### Adjustment of biaxial strain in the plane normal to [001] to reach a target volume per atom in MoSi2 (I4/mmm)

The search concerns MoSi2 (I4/mmm) and asks which biaxial strain in the plane normal to [001] brings its volume per atom to 13.63 Å³, within 0.04 Å³. The answer is obtained from LDA calculations in the unnamed plane-wave code. Calculations are available only at -3, -2.5, -2, -1.5, -1, -0.5, 0, +1, +2, +2.5 and +3 %.

The first run, at 0 %, gives 13.06 Å³. The value obtained so far is too low. Since stretching a crystal usually gives it more volume, the next setting is +2.5 %, which gives 13.61 Å³. This satisfies the tolerance. The search therefore ends, having required two runs in total.